Dependence of the lattice parameter a of W2SeS3 (P3m1) on share of W replaced by Nb

The share of W replaced by Nb at which the lattice parameter a of W2SeS3 (P3m1) reaches 3.33 Å, within 0.01 Å, is sought by calculations with PBE+D3(BJ) in the unnamed plane-wave code. Only the settings 0, 25, 50, 75 and 100 % are available for runs.

The first run, at 25 %, gives 3.22 Å. The value lies below the target. To establish the direction, a further run is made at 50 %, which gives 3.26 Å. A straight-line estimate through the last two points gives about 94 %. The nearest available setting is 100 %, and it yields 3.34 Å. The result is close enough to 3.33 Å, so the search is ended. In total, three runs were made.